Out of 11 aluminium vacancies, which one comes to a defect formation energy of 12.58 eV, within 0.30 eV? We check the candidates one after another with MACE-MPA-0 in MACE 0.3.16.

From previous calculations, the candidates have these values of outward shift of the neighbours:

| candidate | crystal structure | defect | mean outward shift of neighbours (Å) |
|---|---|---|---|
| AlGa3AsP3 | P3m1 | Al vacancy, cell of 31 atoms | -0.09 |
| Al8AsP7 | R3m | Al vacancy (site 2 of 8), cell of 47 atoms | -0.15 |
| Al5As2P3 | R3m | Al vacancy (site 3 of 5), cell of 29 atoms | -0.33 |
| Al4NiPt3 | R3 | Al vacancy (next to 6 Al, 2 Ni and 5 Pt), −0.5% biaxial strain in the (0001) plane, cell of 31 atoms | -0.03 |
| Al2O3 | C2/m | Al vacancy (4-fold site), cell of 29 atoms | 0.12 |
| Al3CoRu2 | Cmmm | Al vacancy (14-fold site), cell of 23 atoms | -0.03 |
| LaAlO3 | Imma | Al vacancy, cell of 39 atoms | 0.13 |
| Y2Al3N5 | R-3m | Al vacancy (site 1 of 2), cell of 39 atoms | 0.16 |
| AlBN2 | P3m1 | Al vacancy, −1% biaxial strain in the (0001) plane, cell of 35 atoms | 0.02 |
| AlGaO3 | Cm | Al vacancy (6-fold site), cell of 29 atoms | 0.23 |
| Al4InSb5 | R3m | Al vacancy (site 1 of 4), cell of 29 atoms | -0.24 |

Among aluminium vacancies, a larger outward shift of the neighbours has mostly gone together with a higher defect formation energy in earlier results. That helps decide which candidate to try.

1. The first candidate is the Al vacancy in Al3CoRu2, with a defect formation energy of 3.82 eV.
2. That falls short of the target, which points to a larger outward shift of the neighbours. The choice is the Al vacancy in Y2Al3N5, with an outward shift of the neighbours of 0.16 Å, and it comes out at 5.71 eV.
3. The result is below the target, so we turn to a crystal with a larger outward shift of the neighbours, namely the Al vacancy in AlGaO3 (0.23 Å), which gives 12.57 eV.

This crystal fits the target of 12.58 eV, and the search ends here.